We search among 9 crystals of three elements for a crystal with a minimum optical phonon frequency of 33 cm⁻¹, within 3 cm⁻¹. We calculate the minimum optical phonon frequency for one candidate at a time with PET-MAD-S 1.6 in UPET.

Earlier calculations provide the bulk modulus of each candidate, listed in the following table.

<table>
<tr><th>candidate</th><th>structure</th><th>bulk modulus (GPa)</th></tr>
<tr><td>Hg6Te5S</td><td>P-4m2</td><td>41</td></tr>
<tr><td>V4SiC3</td><td>P6_3/mmc</td><td>216</td></tr>
<tr><td>GaInN2</td><td>P3m1</td><td>158</td></tr>
<tr><td>TaNb5N6</td><td>Cm</td><td>291</td></tr>
<tr><td>Al7As6P</td><td>R3m</td><td>70</td></tr>
<tr><td>CdPbTe2</td><td>Pmn2_1</td><td>36</td></tr>
<tr><td>HfTa2N3</td><td>P-3m1</td><td>254</td></tr>
<tr><td>Ba2CaF6</td><td>P-3m1</td><td>65</td></tr>
<tr><td>In4B3P7</td><td>R3m</td><td>85</td></tr>
</table>

The choice follows a trend from earlier results: among crystals of three elements, a higher bulk modulus mostly comes with a higher minimum optical phonon frequency.

The search begins with HfTa2N3, which yields 92 cm⁻¹. Since the result is too high, the next candidate has a lower bulk modulus. In4B3P7 (85 GPa) gives 32 cm⁻¹. This makes it the crystal sought, and the search stops here.